Aim: find the pressure at which YPtSb (half-Heusler) has a mean nearest-neighbour distance of 2.8000 Å (tolerance 0.0008 Å). Method: LDA, run in Quantum ESPRESSO. Only 0, 0.5, 1, 1.5 and 2 GPa can be run, and nothing else is available.

At 1.5 GPa the result is 2.7929 Å.
The result is too low, and pressure usually brings the atoms closer together. Moved to 1 GPa accordingly, which gives 2.7966 Å.
From a linear estimate the target lies at about 0.54 GPa. The run at 0.5 GPa, as near as is available, gives 2.8005 Å.
Inside the tolerance, so search finished. Total: three runs.